You vary the pressure for Co4Ni5Cu3 (Pmm2) until its change in volume per atom comes to −9.0 % within 0.3 %. The calculations run in LAMMPS with EAM. You can run the calculation only at 5, 10, 15 and 20 GPa.

The search begins at 5 GPa, which gives −2.7 %. The first value is too high, and the setting behind it already lies at the edge of the range. The remaining candidates all lie on one side, and 15 GPa comes next. It yields −7.1 %. From a linear estimate, the target lies at about 19.3 GPa. You run the nearest setting, 20 GPa, which gives −9.0 %. The value is within the tolerance, and the search ends after three runs.

The following table gathers the runs described above, in the order in which they ran.

| pressure (GPa) | change in volume (%) |
|---|---|
| 5 | −2.7 |
| 15 | −7.1 |
| 20 | −9.0 |